# Biaxial strain in the (11-20) plane needed for the target volume per atom of NaMoO2 (R-3m)

The task is to find the biaxial strain in the (11-20) plane giving NaMoO2 (R-3m) a volume per atom of 10.113 Å³, to within 0.020 Å³. Runs are done with PBEsol in VASP. At present, runs can be done only at -0.75, 0, +0.75 and +1.5 %.

The first result, at 0 %, is 10.228 Å³. So far the result is too high, and stretching a crystal usually gives it more volume. The search therefore moves to -0.75 %, giving 10.121 Å³. This is close enough to the target, and the search ends after two runs.